Target: a bulk modulus of 62 GPa, within 3 GPa, among 15 crystals that contain cadmium. Each candidate is calculated separately with PBEsol in the unnamed code. The candidates and their volume per atom, taken from earlier calculations:

| candidate | structure | volume per atom (Å³) |
|---|---|---|
| ZnCdO2 | R3m | 13.8 |
| BeCdHgSe3 | P3m1 | 24.4 |
| AlCd2Cu5 | I4/mmm | 13.7 |
| Cd5Te2Se2S | R3m | 29.7 |
| ZnCdO2 | P4/mmm | 11.5 |
| Cd4HgSe5 | Imm2 | 28.3 |
| CdCuAgGeTe4 | I-4 | 29.5 |
| CaMgCdO3 | C2/m | 14.1 |
| MgZnCd2O4 | Amm2 | 13.8 |
| HgCdSe2 | P3m1 | 28.5 |
| ZnCdHgSe3 | Imm2 | 26.3 |
| Al2CdTe4 | P-42m | 31.6 |
| ZnCdC2N4 | P-3m1 | 11.7 |
| ZnCd3HgTe5 | Cm | 32.9 |
| ZnCdHg4S6 | Cm | 24.1 |

Trend for crystals that contain cadmium from earlier results: larger volume per atom, mostly lower bulk modulus. The search follows this trend.

First, ZnCdO2 (P4/mmm) is calculated, giving 161 GPa. The value is above the target. The next candidate, Al2CdTe4, has a larger volume per atom (31.6 Å³) and gives 33 GPa. Linear estimate from the last two points: target at a volume per atom of about 27.0 Å³. Closest remaining candidate: ZnCdHgSe3, at 26.3 Å³. Result: 56 GPa. A straight line through the last two results puts the target at a volume per atom of about 24.9 Å³. Of the remaining candidates, BeCdHgSe3 comes nearest (24.4 Å³). It gives 55 GPa. With BeCdHgSe3, the result moved away from the target instead of toward it. The volume per atom alone does not decide, and the search is continued. Since the result falls short of the target, the search turns to ZnCdHg4S6, whose volume per atom is smaller, at 24.1 Å³. Its result is 63 GPa. This is within the tolerance of the target, so this crystal is the one sought.